Dependence of the maximum zone-centre phonon frequency without LO shift of SiGe3Sn2N8 (Cm) on biaxial strain in the (001) plane

The aim was to find the biaxial strain in the (001) plane that brings the maximum zone-centre phonon frequency without LO shift of SiGe3Sn2N8 (Cm) to 833.84 cm⁻¹, within 1.00 cm⁻¹. The calculations used PBEsol in the unnamed plane-wave code. No setting other than 0, +0.5, +1 and +1.5 % is accessible to the calculations.

The initial run at 0 % resulted in 861.58 cm⁻¹. Starting at the limit of the range, the first run gave too high a value. The remaining settings all lie on one side of it. Of these, +1 % comes next. Its run gives 842.96 cm⁻¹. From the last two runs, a linear estimate puts the target at about +1.49 %. The run at the nearest setting, +1.5 %, yielded 833.57 cm⁻¹. This lies within the tolerance of the target value. No further runs are needed.